Selecting from crystals that contain calcium by band gap

Among 15 crystals that contain calcium, which one has a band gap of 11.60 eV (within 0.30 eV)? We compute candidates singly with GLLB-SC in GPAW 26.7.0. The structures come from a prior relaxation with PBE. The mean atomic mass is known beforehand for every candidate, as the table shows.

```
candidate      structure  mean atomic mass (u)
CaCdF4              Pmmn                  38.1
BaCaSeO           P4/mmm                  68.1
SrCaTi2O6           P4mm                  31.9
CaPbSe2           P4/mmm                 101.3
Ca2WMoO8              C2                  40.7
CaCu2O2         I4_1/amd                  39.8
CaPbH4            Pmn2_1                  41.9
CaHfAl2O6           Imm2                  36.9
CaZnCd2O4             Pm                  49.3
BaSrCaMgSi2O8       P3m1                  33.8
CaTe           rock salt                  83.8
Ca3Sc2N4            C2/c                  29.6
CaMgF4            P4/mmm                  23.4
CaO            rock salt                  28.0
CaPdF6               R-3                  32.6
```

Earlier results for crystals that contain calcium show that those with a higher mean atomic mass mostly have a smaller band gap. We use this to guide the choice. The first candidate is CaPdF6, and its band gap comes out as 3.71 eV. Too low, so we turn to a lower mean atomic mass and pick CaMgF4 (23.4 u). The result is 11.66 eV. With this the target 11.60 eV is reached, and this crystal is our answer. The search uses two runs.